Among 8 crystals of three elements, the one with an effective hole mass of 1.7 mₑ, within 0.1 mₑ, is sought. Candidates are calculated one after another with PBE, using GPAW. These calculations used structures relaxed in advance with LDA.

The table below lists the minimum direct gap of each candidate as obtained in earlier calculations.

| candidate | structure | minimum direct gap (eV) |
|---|---|---|
| Ga4AsP3 | Amm2 | 1.472 |
| MgHgS2 | R3m | 0.927 |
| CsPb2Br5 | I4/mcm | 3.215 |
| Tl2TeCl6 | Fm-3m | 2.437 |
| MgGeO3 | R-3 | 4.419 |
| Si5SnC6 | P3m1 | 2.448 |
| In4AsP3 | Amm2 | 0.547 |
| AlInS3 | P6_3/mmc | 1.313 |

The choice was guided by a trend found in earlier results for crystals of three elements: where the minimum direct gap is larger, the effective hole mass is mostly larger as well.

The first candidate is Ga4AsP3, with a calculated effective hole mass of 0.2 mₑ. The result lies below the target, so Si5SnC6, whose minimum direct gap is larger at 2.448 eV, is calculated next. It yields 0.6 mₑ. The value falls short of the target. The next candidate therefore has a larger minimum direct gap: CsPb2Br5, at 3.215 eV, which gives 1.2 mₑ. This result is too low, so a crystal with a larger minimum direct gap is taken next: MgGeO3, with 4.419 eV. It gives 2.0 mₑ. The search ended without a result. On the evidence of the computed values and the rule that guided the selection, the sought crystal would have a minimum direct gap between 3.215 eV and 4.419 eV, but none of the remaining untried candidates falls within that range. The closest value obtained was that of MgGeO3, at 2.0 mₑ.